# Target c-axis lattice thermal conductivity at 300 K for ZrNCl (R-3m): search over pressure

For ZrNCl (R-3m), we look for the pressure at which the c-axis lattice thermal conductivity at 300 K equals 2.8 W/(m K) to within 0.2 W/(m K). Each run uses PBE+D3(BJ) in VASP. Only the settings 0, 1.5, 3, 4.5 and 6 GPa can be computed, and the search is restricted to them.

At 0 GPa, the first result is 1.8 W/(m K).

Run one was made at the edge of the available settings. Its value was too low, which leaves settings on one side only. Setting 1.5 GPa comes next and gives 2.8 W/(m K). The result is close enough to 2.8 W/(m K), and no further runs are needed.